# Tuning the band gap of GeBiSbTe4 (single layer) by strain along the line at right angles to a shortest lattice vector under uniaxial stress

Which strain along the line at right angles to a shortest lattice vector under uniaxial stress gives GeBiSbTe4 (single layer) a band gap of 0.354 eV, within 0.002 eV? Runs with PBE in GPAW settle it. Calculations can be done at -2, -1, 0, +1 and +2 % and at no other setting.

At +1 % the result is 0.289 eV. Too low. One point gives no direction, so the next run is at -1 %, with 0.354 eV. Close enough to the target. Search finished after two runs.